We look for a crystal among 9 crystals that contain oxygen whose mean nearest-neighbour distance is 1.95 Å, within 0.01 Å. The mean nearest-neighbour distance is calculated with r2SCAN, using VASP, for one candidate after the other. We already have the mean atomic mass for all candidates, as listed below.

```
candidate,mean atomic mass (u)
TaWO4 (Pmn2_1),71
CsLaSi2O6 (P4/mmm),42
V2Pb3O7 (I4/mmm),70
Zn2AlGa3O8 (R-3m),35
LiNb2O4 (spinel),37
MgTiO3 (R-3),24
ZrHfSnPb3O9 (Pm),77
Li7BiO6 (R3),25
CdGeO3 (R-3c),47
```

In earlier results for crystals that contain oxygen, the mean atomic mass and the mean nearest-neighbour distance mostly rise together, so a higher mean atomic mass points to a larger mean nearest-neighbour distance. This guides the choice.

The search starts with ZrHfSnPb3O9, which gives 2.10 Å.

Since the result is above the target, we look for a lower mean atomic mass. Zn2AlGa3O8, at 35 u, gives 1.95 Å.

After two runs, we have found a match: Zn2AlGa3O8, with 1.95 Å.